The question is which biaxial strain in the (001) plane brings the volume per atom of Al2InNi (P2/m) to 16.490 Å³, within 0.050 Å³. Calculations with PBE in VASP 6.6.1 answer it. The set of possible settings is limited to -2.4, -1.2, 0, +1.2 and +2.4 %.

Run one is at +1.2 %. It gives 17.237 Å³. So far the result is too high. Since stretching a crystal usually gives it more volume, the next setting is -1.2 %. It gave 16.717 Å³.

Fitting a straight line to the last two points puts the target at about -2.2 %. The run at -2.4 %, the nearest option, gives 16.459 Å³. The value falls inside the tolerance. The search took three runs in all.